## Tuning the volume per atom of GaAs (zinc blende) by biaxial strain in the plane normal to [001]

The volume per atom of GaAs (zinc blende) should reach 21.82 Å³ within 0.08 Å³. The biaxial strain in the plane normal to [001] is varied to find the point. Method: r2SCAN, program: the unnamed code. The choice is limited to -3.43, -2.23, -0.84, -0.83, 0, +0.99 and +2.5 %. Runs at other settings are not possible.

The search starts at -0.83 %, which gives 22.53 Å³. Stretching a crystal usually gives it more volume. The value so far is too high. So -2.23 % is tried next. It gives 22.15 Å³. A straight line through the last two runs reaches the target at about -3.446 %. The nearest available setting is -3.43 %. It gives 21.82 Å³. This is close enough. The search is complete after three runs.